**Searching crystals that contain aluminium for a target band gap**

To find a band gap of 3.6 eV within 0.2 eV among 14 crystals that contain aluminium, the candidates are calculated one by one with HSE06@PBE in GPAW. All calculations start from structures relaxed beforehand with r2SCAN. For all candidates, the mean atomic mass is already available, as listed below.

| candidate | structure | mean atomic mass (u) |
|---|---|---|
| La2AlBiO6 | C2/m | 60.98 |
| AlIn2BN4 | Cm | 40.43 |
| Mg3Al2S6 | R3 | 29.02 |
| AlGaB2N4 | Cm | 21.79 |
| Al5InSb5As | Pm | 77.79 |
| AlGa3As3P | Cm | 61.49 |
| Al4SbP3 | Cm | 40.33 |
| Li3AlGa2Se3S3 | Cm | 43.36 |
| GaAlN2 | P-4m2 | 31.18 |
| LuAl2BiO6 | P4/mmm | 53.39 |
| YAlO3 | P6_3/mmc | 32.78 |
| SrLaAlO4 | I4mm | 45.36 |
| AlIn2BP4 | Cm | 48.92 |
| Al3Ga2InSb6 | Pm | 88.81 |

For crystals that contain aluminium, earlier results indicate that the mean atomic mass and the band gap mostly move in opposite directions: a higher mean atomic mass tends to accompany a smaller value of band gap. The choice of candidates follows this. The search starts with YAlO3, whose band gap comes out as 5.4 eV. The result lies above the target. The search therefore moves to LuAl2BiO6, whose mean atomic mass is higher at 53.39 u, and obtains 4.4 eV. From a linear estimate, the target corresponds to a mean atomic mass of about 69.88 u. The search continues with Al5InSb5As, whose mean atomic mass of 77.79 u is nearest, and obtains 1.3 eV. A straight line through the previous two results reaches the target at a mean atomic mass of about 59.69 u. Calculating La2AlBiO6, the closest remaining candidate at 60.98 u, gives 3.6 eV. This is the crystal that was looked for, and the search ends.